## Finding the share of Sc replaced by Ti that gives ScRu (CsCl type) a chosen lattice parameter a

The aim is to find the share of Sc replaced by Ti at which ScRu (CsCl type) has a lattice parameter a of 3.162 Å, within 0.006 Å. The runs were made with PET-OMAD-S in UPET. For this question the available settings are 0, 25, 50, 75 and 100 %. No other values can be computed.

Starting at 100 %, the calculation gives 3.044 Å.

The first run used a setting at one end of the available range, and its result was too low. Only settings on one side of it remain, so the next run uses 50 %, which gives 3.098 Å.

The last step went the right way but not far enough, so the next run is at 25 %, further on. It gives 3.130 Å.

The value moved toward the target without reaching it. Going further, to 0 %, gives 3.164 Å.

The target, 3.162 Å, is reached within the tolerance, so the search ends.